**Picking one of the films with (11-20) faces by its electron affinity**

The task is to pick out, from 11 films with (11-20) faces, a crystal whose electron affinity is 4.0 eV within 0.1 eV. Each candidate is calculated in turn with PBE, using Quantum ESPRESSO. Earlier calculations give the band gap for every candidate, as follows:

<table>
<tr><th>candidate</th><th>crystal structure</th><th>film</th><th>band gap (eV)</th></tr>
<tr><td>NaBiTe2(11-20)</td><td>R-3m</td><td>6.8 Å</td><td>0.425</td></tr>
<tr><td>B2PN(11-20)</td><td>P3m1</td><td>4.3 Å</td><td>0.203</td></tr>
<tr><td>Al2GaP3(11-20)</td><td>P3m1</td><td>3.9 Å</td><td>2.147</td></tr>
<tr><td>GaAlAs2(11-20)</td><td>R3m</td><td>8.1 Å</td><td>1.118</td></tr>
<tr><td>ZnO(11-20)</td><td>wurtzite</td><td>9.9 Å</td><td>1.264</td></tr>
<tr><td>In2PN(11-20)</td><td>P3m1</td><td>5.8 Å</td><td>0.559</td></tr>
<tr><td>Al3GaPN3(11-20)</td><td>P3m1</td><td>6.6 Å</td><td>1.493</td></tr>
<tr><td>ZnSe(11-20)</td><td>wurtzite</td><td>6.1 Å</td><td>2.227</td></tr>
<tr><td>ScN(11-20)</td><td>P6_3/mmc</td><td>9.2 Å</td><td>0.865</td></tr>
<tr><td>Al3B3SbN5(11-20)</td><td>–</td><td>9 Å, Sb at the surface</td><td>1.071</td></tr>
<tr><td>AlIn4As4P(11-20)</td><td>R3m</td><td>6.4 Å</td><td>0.583</td></tr>
</table>

Among films with (11-20) faces, a larger band gap has mostly gone with a smaller electron affinity in earlier results. That helped decide which candidate to try.

1. First came ZnSe(11-20). Its electron affinity came out at 3.7 eV.
2. The result lies below the target. The next candidate was Al2GaP3(11-20), with a smaller band gap of 2.147 eV, and it gave 3.8 eV.
3. Since the result is below the target, I moved to a smaller band gap and took Al3GaPN3(11-20) (1.493 eV), which gave 3.5 eV.
4. The result for Al3GaPN3(11-20) did not follow the rule of thumb and moved away from the target. The band gap is clearly not the only thing that matters, so I kept going. Since the result is below the target, I moved to a smaller band gap and took GaAlAs2(11-20) (1.118 eV), which gave 4.0 eV.

With 4.0 eV, GaAlAs2(11-20) meets the target of 4.0 eV. In all, this took four runs.